### Selecting from crystals that contain boron by mean nearest-neighbour distance

The question is which of 13 crystals that contain boron reaches a mean nearest-neighbour distance of 1.479 Å, with a tolerance of 0.030 Å. Candidates are calculated individually with vdW-DF-C09 in SIESTA 5.4.2. The mean atomic mass is already known for every candidate and is listed below.

```
candidate	structure	mean atomic mass (u)
Pd2BC2	I4/mmm	49.5
AlB5Sb6	Pm	67.6
GaBAs2	R3m	57.6
BN	P6_3/mmc	12.4
BSbN2	R3m	40.1
AlBSbN	P-6m2	43.4
Al3B3Sb2N4	Cm	34.4
BP	P6_3/mmc	20.9
AlBO3	R-3c	17.2
B2AsN	P-6m2	27.6
Sc2BC2	I4/mmm	24.9
InBN2	P3m1	38.4
Al2BP2N	P3m1	23.5
```

In earlier results for crystals that contain boron, the mean atomic mass and the mean nearest-neighbour distance mostly rise together: a higher mean atomic mass comes with a larger mean nearest-neighbour distance. This is used to select candidates. The first calculation, for Al3B3Sb2N4, yields a mean nearest-neighbour distance of 1.762 Å. Since the value is above the target, a crystal with a lower mean atomic mass is chosen next. This is BN (12.4 u), which gives 1.458 Å. This is within the tolerance. The search ends after two runs with this crystal.